This section determines the biaxial strain in the (0001) plane at which the volume per atom of NaScO2 (R-3m) reaches 12.47 Å³, within 0.06 Å³, using PBE calculations in Quantum ESPRESSO. Runs can be carried out at 0, +1.5, +3 and +4.5 %, and at no other setting.

At +3 %, the initial run gives 12.58 Å³. It is known that stretching a crystal usually gives it more volume. As the result so far is too high, the search moves to +1.5 %, where the value is 12.30 Å³. Between the neighbouring settings +1.5 % and +3 % the result passes the target of 12.47 Å³, yet neither value is within the tolerance. The best available approximation is +3 %, which gives 12.58 Å³. Linear interpolation places the target at roughly +2.4 %.